Using PBEsol in VASP, we searched among 8 films that contain tungsten for one whose surface energy is 0.761 J/m², allowing a deviation of 0.050 J/m², and calculated the candidates one by one. The table below lists the mean nearest-neighbour distance of the candidates, taken from calculations carried out earlier.

```
candidate       crystal structure    film  mean nearest-neighbour distance (Å)
TaWMo2Si8(010)               Cmm2  11.8 Å                               2.5427
TiCuRuW(110)                 P4mm   8.8 Å                               2.5262
TaW3(110)                   Fm-3m   4.5 Å                               2.6090
WMoN2(11-20)                P-6m2   5.7 Å                               2.0774
WMoO5(010)                   Amm2   5.6 Å                               1.8560
WSi2(001)                  I4/mmm  15.7 Å                               2.5682
TaWSi(010)                   Ima2   6.0 Å                               2.4970
WMo2Si6(001)                 Immm   4.8 Å                               2.5372
```

Since earlier work on films that contain tungsten found that a larger mean nearest-neighbour distance usually accompanies a higher surface energy, the candidates were chosen with this in mind.

A first calculation, for TaWMo2Si8(010), yielded a surface energy of 2.514 J/m². The result was too high. We therefore chose a candidate with a smaller mean nearest-neighbour distance, WMoO5(010) with 1.8560 Å, and obtained 0.782 J/m². The search therefore stopped with this crystal as the one being looked for.